For GdZn2AgPt2 (Imm2), which biaxial strain in the (001) plane gives a density of 12.632 g/cm³ within 0.030 g/cm³? Calculations with PBE in VASP answer this. The calculations cover -2.4, -1.2, 0, +1.2 and +2.4 %. No other settings are available.

Run 1 at 0 % gives 12.336 g/cm³. The value so far is too low. Since stretching a crystal usually lowers its density, the next setting is -1.2 %. It gives 12.486 g/cm³. The last two points, joined by a straight line, hit the target near -2.4 %. Next run: -2.4 %. Result: 12.641 g/cm³. This is within the tolerance. The search ends after three runs.